Which of the crystals of two elements has the wanted density

Target: density equal to 4.45 g/cm³ within 0.60 g/cm³, among 13 crystals of two elements. Method PBE, code VASP, one candidate per run.

The mean atomic mass of each candidate is already known:

\begin{tabular}{lr}
\hline
candidate & mean atomic mass (u) \\
\hline
AgO2 (Pa-3) & 47 \\
Y3Ti (Cu3Au type) & 79 \\
Ge4I (Im-3m) & 83 \\
CdOs (CsCl type) & 151 \\
Zn4F3 (Im-3m) & 46 \\
CoRu3 (P-6m2) & 91 \\
Os4C (Pm-3m) & 155 \\
Al4Co (Pm-3m) & 33 \\
MgH2 (P2/m) & 9 \\
RbCl3 (P6\_3/mmc) & 48 \\
Mo3Pb (I4/mmm) & 124 \\
Li3H2 (P-6m2) & 5 \\
Ta2Br (cubic Laves) & 147 \\
\hline
\end{tabular}

Among crystals of two elements, a higher mean atomic mass has mostly gone with a higher density in earlier results, so the search uses that.

1. The first run, for Mo3Pb, gives 11.74 g/cm³.
2. That is above target. Next is RbCl3, with a lower mean atomic mass of 48 u. Result: 2.58 g/cm³.
3. Linear estimate from the last two points: mean atomic mass about 64 u. Nearest candidate left: Y3Ti at 79 u. Result: 4.68 g/cm³.

That is close enough to 4.45 g/cm³ to be within the tolerance, so this crystal is the one sought.